# Selecting a crystal from crystals of space group Cmmm by its transverse speed of sound

In this protocol the transverse speed of sound of 9 crystals of space group Cmmm is calculated one crystal after the other with PBEsol in Quantum ESPRESSO 7.5 until one of them reaches 4.288 km/s within 0.080 km/s. The table below gives, for each candidate, the volume per atom obtained in earlier calculations.

| candidate | volume per atom (Å³) |
|---|---|
| ZrSiO4 | 10.279 |
| SiGeSn2O8 | 10.350 |
| BaSrAl8 | 22.303 |
| TiAl6W | 15.027 |
| Sc2AlInN4 | 10.818 |
| SiGe2SnO8 | 9.648 |
| NbWMo2 | 15.864 |
| Y3InN4 | 13.920 |
| GeSnO4 | 10.792 |

The choice of candidate follows a trend seen in earlier results for crystals of space group Cmmm: where the volume per atom is larger, the transverse speed of sound is mostly lower.

1. The first candidate is SiGe2SnO8, for which the transverse speed of sound comes out as 4.651 km/s.
2. Since the result lies above the target, we turn to a crystal with a larger volume per atom, namely GeSnO4 at 10.792 Å³. It gives 4.005 km/s.
3. The straight line through the last two results hits the target near 10.291 Å³ in volume per atom. Of the crystals left, ZrSiO4 is nearest, with 10.279 Å³. It comes out at 5.062 km/s.
4. Because the last result is too high, we move to SiGeSn2O8, whose volume per atom of 10.350 Å³ is larger. The calculation yields 4.324 km/s.

Since the value falls inside the tolerance, the search ends here with this crystal as the one sought.